This section describes a search for the biaxial strain in the (0001) plane that brings the volume per atom of Cd4TeSe2S (P3m1) to 28.5 Å³, within 0.1 Å³. All runs use PBEsol in Quantum ESPRESSO 7.5. Runs can be carried out at -2, -1, 0, +1 and +2 % only.

At 0 %, the starting point, the calculation returns 28.8 Å³. With the value too high, the relation that stretching a crystal usually gives it more volume determines the side on which to continue. The run at -1 % returns 28.5 Å³. The deviation from 28.5 Å³ is within the tolerance. The search is therefore complete after two runs.